The aim was to find the biaxial strain in the plane normal to [001] at which the minimum direct gap of Li2O (antifluorite) reached 6.26 eV, within 0.03 eV. Calculations with r2SCAN in the unnamed plane-wave code were used to answer this. Runs were possible only at the following settings: -1.02, 0, +1.98 and +3.14 %.

The first run, at +3.14 %, gave 5.70 eV. The first run sat at one end of the range of settings and fell short of the target. With settings left on one side only, +1.98 % was chosen next. It gave 5.88 eV. A linear estimate from the last two runs put the target at about −0.5 %, so the next run was made at the nearest available setting, 0 %. It gave 6.20 eV. The previous step moved in the right direction without reaching the target, so the search continued at −1.02 %, which gave 6.34 eV. The workflow stopped without success. Neither −1.02 % nor 0 %, adjacent among the available settings, gave a result within the tolerance, although the target of 6.26 eV lay between them. 0 % was the closer, giving 6.20 eV. A linear estimate put the matching setting at about −0.4 %.